# Dependence of the band gap of ZnGa2O4 (spinel) on the share of Ga replaced by Sc

The question here is which share of Ga replaced by Sc gives ZnGa2O4 (spinel) a band gap of 2.40 eV, within 0.03 eV. It is answered by a series of PBE calculations in the unnamed code. Calculations are available only at the settings 0, 25, 50, 75 and 100 %.

A first calculation at 0 % gives a value of 2.34 eV. The result of the first run, made at an end of the range, is too low. Only settings on one side are left, and 50 % comes next, giving 2.57 eV.

Since the results at 0 % and 50 % fall on opposite sides of the target, a run at 25 %, which lies between them, comes next. It yields 2.42 eV. The result falls within the tolerance, which ends the search after three runs. Interpolation between the runs suggests that 2.40 eV is reached precisely at about 18.8 %.